Solving for the thickness of a film with (11-20) faces at which AlBAs2 (R3m) reaches a target surface energy

We seek the thickness of a film with (11-20) faces at which AlBAs2 (R3m) has a surface energy of 0.661 J/m², within 0.010 J/m². The calculations use PBE in the unnamed plane-wave code. We can run the calculation at 5.6, 9.3, 13 and 16.7 Å, and at no other setting.

At 13 Å, the first run yields 0.465 J/m². This is too low. One run does not show which way to go. A second run at 9.3 Å gives 0.519 J/m².

Right direction, too small a step. The next run goes further, to 5.6 Å. It returns 0.657 J/m². This is close enough. The search is complete after three runs.